Finding the biaxial strain in the (001) plane that gives Al2NiRu (P4/mmm) a wanted in-plane stress

The aim is to find the biaxial strain in the (001) plane at which Al2NiRu (P4/mmm) has an in-plane stress of 4.83 GPa, to within 0.60 GPa. Runs are made with PBEsol in SIESTA 5.4.2. Possible runs are restricted to the settings -1.6, -0.8, +0.8 and +1.6 %.

A first calculation at -0.8 % gives -2.78 GPa. So far the result is too low. From physics we know that more stretching needs more tensile stress. Following that, the next run is at +1.6 %, which gives 5.24 GPa. That is close enough to the target 4.83 GPa, and the search ends after two runs.